Searching crystals that contain manganese for a target density

Search among 9 crystals that contain manganese for one with a density of 7.4 g/cm³, with a tolerance of 0.2 g/cm³. The density of each candidate is calculated in turn, with PBE in VASP.

Below, each candidate with its mean atomic mass, which is known beforehand.

| candidate | structure | mean atomic mass (u) |
|---|---|---|
| Mn6TeSe5 | R32 | 71.0 |
| Mn5Co3Pt2 | P4/mmm | 84.2 |
| Mn2CdO4 | Fddd | 40.9 |
| MnCoPd2 | Pmmm | 81.7 |
| VMnAlCo | F-43m | 47.9 |
| Mn3O4 | I4_1/amd | 32.7 |
| NbVMn | Imma | 66.3 |
| Mn2HgSn | Pmmm | 107.3 |
| Ba2MnCrO6 | P-3m1 | 47.8 |

Among crystals that contain manganese, a higher mean atomic mass has mostly gone with a higher density in earlier results, so the choice is made with that in mind.

Starting with Mn2CdO4, the result is 5.5 g/cm³. Below target, so the next pick is NbVMn, whose mean atomic mass, 66.3 u, is higher. Result: 7.7 g/cm³. Above target, so the next pick is VMnAlCo, whose mean atomic mass, 47.9 u, is lower. Result: 6.8 g/cm³. Ending the search at this point. The runs made so far, read together with the search rule, place the mean atomic mass of the wanted crystal between 47.9 u and 66.3 u. No candidate left untried has a mean atomic mass in that interval. The nearest we came was NbVMn's value of 7.7 g/cm³.